Tuning the volume per atom of CdS (zinc blende) by uniaxial strain along z

The task is to find the uniaxial strain along z at which CdS (zinc blende) has a volume per atom of 24.32 Å³, to within 0.05 Å³. The calculations use LDA in the unnamed plane-wave code. Only the settings -3, -2.5, -2, -1.5, -1, -0.5, 0, +1, +1.5, +2, +2.5 and +3 % are available for runs.

The search begins at -1.5 %, with a result of 23.49 Å³. The value so far is too low. Since stretching a crystal usually gives it more volume, the next run uses +2 %. It gives 24.32 Å³. The deviation from the target of 24.32 Å³ is within the tolerance, so no further runs are needed.